### Finding the biaxial strain in the (010) plane that gives In4AsN3 (Amm2) a chosen in-plane stress

Our task is to find the biaxial strain in the (010) plane for which the in-plane stress of In4AsN3 (Amm2) comes to -1.621 GPa, allowing a deviation of 0.300 GPa. The calculations are done with PBE in VASP. The available settings are -2, -1, +1 and +2 %. Any answer therefore has to be one of these values.

To start, we try +2 %, which gives 2.969 GPa. The result so far is too high. Since more stretching needs more tensile stress, the next setting should lie on the side that corrects this, so we ran -1 %, which gave -1.496 GPa. This meets the target within the tolerance, and the search stops here. All together, two runs were made.